NaNO2 (Imm2): choice of strain along [010] under uniaxial stress for a target effective electron mass

r2SCAN calculations in GPAW 26.7.0 are used to find the strain along [010] under uniaxial stress that gives NaNO2 (Imm2) an effective electron mass of 2.847 mₑ. A result within 0.005 mₑ counts as a match. The geometries used here come from an earlier relaxation with PBEsol. The choice of setting is limited to -0.8, 0, +0.8 and +1.6 %.

The first run, at 0 %, gives 2.783 mₑ. The value lies below the target. A second point is needed. At +1.6 %, the result is 2.873 mₑ. A straight line through the last two runs reaches the target at about +1.14 %. The nearest available setting is +0.8 %. It gives 2.848 mₑ. That is within the allowed distance from 2.847 mₑ. The search is complete.